**A chosen bulk modulus sought among crystals of space group P4/mmm that contain oxygen**

Which of 11 crystals of space group P4/mmm that contain oxygen has a bulk modulus of 86.21 GPa within 7.00 GPa? Bulk modulus is calculated one candidate at a time with PBEsol in VASP 6.6.1.

Known mean nearest-neighbour distances of the candidates, taken from earlier calculations, are listed below.

| candidate | mean nearest-neighbour distance (Å) |
|---|---|
| Ca2TaAlO6 | 2.0338 |
| SrZrAl2O6 | 1.9783 |
| Ca2TiSiO6 | 1.9638 |
| Rb2Sn2O5 | 2.2166 |
| NbGaPb2O6 | 2.1092 |
| ReWO6 | 1.8839 |
| CsNaNb2O6 | 2.1728 |
| RbScHf2O6 | 2.1118 |
| Rb4KNaAu2O2 | 2.7691 |
| Ba2CaPbO | 2.8031 |
| Sr2CaPbO | 2.7029 |

For crystals of space group P4/mmm that contain oxygen, earlier results link a larger mean nearest-neighbour distance mostly to a lower bulk modulus. The choice of candidates follows this.

1. The first candidate, ReWO6, gives 252.15 GPa.
2. The value is above the target, so the next candidate has a larger mean nearest-neighbour distance. This is Sr2CaPbO (2.7029 Å), which gives 49.54 GPa.
3. Below the target, so a smaller mean nearest-neighbour distance is tried next. CsNaNb2O6, at 2.1728 Å, gives 185.63 GPa.
4. The result is too high, which points to a larger mean nearest-neighbour distance. The next candidate is therefore Rb2Sn2O5, with a mean nearest-neighbour distance of 2.2166 Å, and it gives 83.15 GPa.

This crystal is the one looked for, and the search ends here.